Our question is simple to state: what share of Sn replaced by Si brings the mean nearest-neighbour distance of Ge5Sn3 (Amm2) to 2.45 Å, to within 0.01 Å? Calculations with PET-OMat-S in UPET 0.3.1 will tell us. Runs are available at 0, 33.3, 50, 83.3 and 100 % and at no other settings.

We start at 33.3 % and get 2.53 Å.

Since the value is too high and one run gives no direction, we probe at 0 %. This gives 2.60 Å.

A straight line through the last two runs reaches the target at about 71 %. The nearest available setting is 83.3 %, which gives 2.45 Å.

That result is close enough to 2.45 Å, and we can stop.

The runs described so far are summarised below, in the order in which they were done.

```
share replaced (%)  mean nearest-neighbour distance (Å)
33.3                                               2.53
0                                                  2.60
83.3                                               2.45
```